# GaIn5Se6 (single layer): determination of the share of Se replaced by Te that yields a specified ionisation energy

This section determines the share of Se replaced by Te required for GaIn5Se6 (single layer) to reach an ionisation energy of 5.502 eV within 0.004 eV. All runs were performed in VASP at the PBEsol level. Calculations are available only at 33.3, 66.7, 83.3 and 100 %.

The search was started at 33.3 %, where a value of 5.691 eV was obtained.

A value that was too high was obtained with the first run, which used an extreme setting. Settings on one side only are left to be tried. 66.7 % was run next and yielded 5.504 eV. The required value of 5.502 eV is reproduced within the tolerance. No further settings were tried.